At which share of Cu replaced by Ag does the density of CuCl (zinc blende) reach 4.133 g/cm³, within 0.005 g/cm³? We answer this with a series of revPBE calculations in SIESTA. Only the settings 0, 25, 50, 75 and 100 % were available for the calculations, and any answer must be drawn from them.

We begin at 0 %, which yields 3.931 g/cm³. With the first run at a limit of the range and its value too low, the search could move in one direction only. It turned next to 50 %, and the result was 4.120 g/cm³. The last step went the right way but not far enough, so the next run is at 75 %, further on. It gives 4.145 g/cm³. Neither 50 % nor 75 % meets the target within the tolerance, even though these neighbouring settings give results on either side of 4.133 g/cm³. The smaller deviation belongs to 75 %, which gives 4.145 g/cm³, while a straight line between the two results reaches the target near 63 %.

Taken together, the runs form the sequence shown in the table below, from first to last.

| share replaced (%) | density (g/cm³) |
|---|---|
| 0 | 3.931 |
| 50 | 4.120 |
| 75 | 4.145 |